# Tuning the volume per atom of Mn2Al6Cu3Re (C2/m) through the strain along [001] under uniaxial stress

We look for the strain along [001] under uniaxial stress that brings the volume per atom of Mn2Al6Cu3Re (C2/m) to 13.76 Å³, with a tolerance of 0.01 Å³. The calculations use PBE as implemented in VASP. The calculations are limited to a fixed set of settings, namely 0, +1.5, +3 and +4.5 %.

Our first run is at 0 % and gives 13.53 Å³. So far the value is too low. Since stretching a crystal usually gives it more volume, the next run moves to the side that this points to, with +1.5 %, and gives 13.61 Å³. A linear estimate through the two most recent results points to about +4.3 %. At +4.5 %, the nearest setting available, we get 13.75 Å³. That is within the tolerance, so the search stops here.